# Finding the biaxial strain in the (001) plane that gives HfSnO4 (Cmmm) a chosen density

The goal is to find the biaxial strain in the (001) plane that gives HfSnO4 (Cmmm) a density of 8.453 g/cm³, within 0.010 g/cm³. Calculations with LDA in SIESTA are used for this. The calculations can only be done at -2.25, -1.5, -0.75 and 0 %.

A first run is made at 0 %. It gives 8.208 g/cm³. So far the result is too low. Since stretching a crystal usually lowers its density, the next setting should be −0.75 %. The run with −0.75 % gives 8.289 g/cm³.

I drew a straight line through the last two results. It meets the target at about −2.27 %. The nearest setting is −2.25 %, which gives 8.448 g/cm³. This result is within the tolerance of the target. The search ends here.

The next table summarizes the runs. Each row is one run, in the order it was made.

| strain (%) | density (g/cm³) |
|---|---|
| 0 | 8.208 |
| −0.75 | 8.289 |
| −2.25 | 8.448 |